Using PBEsol in VASP 6.6.1, we search for the biaxial strain in the (110) plane that gives Cd3Hg2Se5 (I-4m2) a volume per atom of 28.130 Å³, within 0.030 Å³. Only the settings -3.6, -2.4, -1.2 and 0 % were available for the calculations.

We start at -1.2 %, which gives 28.371 Å³. The value so far is too high. Since stretching a crystal usually gives it more volume, the next setting should lie on the side that corrects this, so we try -3.6 %, which gives 27.905 Å³.

Going by a straight line through the last two runs, the target lies at about -2.4 %. So the next run is at -2.4 %, the nearest possible setting, which gives 28.149 Å³. With this result inside the tolerance, we can stop the search.